The biaxial strain in the (001) plane is sought at which the density of states near the Fermi level of TiVCo2 (Pmm2) reaches 1.467 states/eV per atom, within 0.010 states/eV per atom. This is answered by calculations with LDA in CP2K. A separate method, PBE, was used earlier to relax the structures. The runs are limited to -1.2, 0, +1.2 and +2.4 %.

At 0 %, a first value of 1.259 states/eV per atom is obtained. This result is too low. To find the direction, a second run is needed. At -1.2 %, it gives 1.175 states/eV per atom. A straight line through the last two results points to about +3.0 %. The closest available setting, +2.4 %, gives 1.461 states/eV per atom. The result is close enough to 1.467 states/eV per atom, and the search is complete.